The question is at which biaxial strain in the (001) plane the in-plane stress of LiFeP2O7 (P2_1) reaches -1.7 GPa, within 0.3 GPa. We answer it with CHGNet 0.3.0 calculations in the chgnet package. Any run has to use one of -3, -1.5, +1.5 and +3 %. Settings in between are not available.

Starting from +1.5 %, we obtain 1.2 GPa. The current value is too high, and more stretching needs more tensile stress. So the next run uses -1.5 %. The result is -1.2 GPa. We moved toward the target but not far enough. The next run, at -3 %, gives -2.5 GPa. The two neighbouring settings -3 % and -1.5 % give results on either side of -1.7 GPa, and both are outside the tolerance. -1.5 % is the nearer of the two, with -1.2 GPa. If we connect the two results with a straight line, it meets -1.7 GPa at about -2.1 %.